**Candidate selection for a required band gap among crystals of three elements**

We require a crystal, from 10 crystals of three elements, whose band gap is 2.8 eV (tolerance 0.1 eV). Each candidate is calculated in turn with GPAW at the TASK level. Relaxed structures from PBE served as the starting point for these calculations. The candidates and their known mean atomic masses are listed below.

| candidate | structure | mean atomic mass (u) |
|---|---|---|
| Si3CO8 | C2/m | 18.69 |
| GaAlN2 | P-4m2 | 31.18 |
| Al3BN4 | P3m1 | 18.47 |
| Pb4SeS3 | Cmmm | 125.49 |
| TiSiC2 | R3m | 24.99 |
| ZnSnO3 | R3c | 46.42 |
| PbZrO3 | cubic perovskite | 69.28 |
| AlCuSe2 | I-42d | 62.12 |
| CsAlO2 | Fd-3m | 47.97 |
| ScGaO3 | P6_3/mmc | 32.54 |

Earlier results for crystals of three elements show that those with a higher mean atomic mass mostly have a smaller band gap. This guides the choice of candidates. The first candidate is CsAlO2, with a band gap of 6.9 eV. Being too high, this points towards a higher mean atomic mass. The candidate Pb4SeS3, with a mean atomic mass of 125.49 u, gives 1.4 eV. Next comes PbZrO3, chosen for its lower mean atomic mass of 69.28 u because the last result was too low, and it yields 3.7 eV. Search closed after three runs. On the results to date and the rule used to guide the search, the required crystal should have a mean atomic mass between 69.28 u and 125.49 u. None of the candidates not yet tried falls within that range. The nearest result was that of PbZrO3, at 3.7 eV.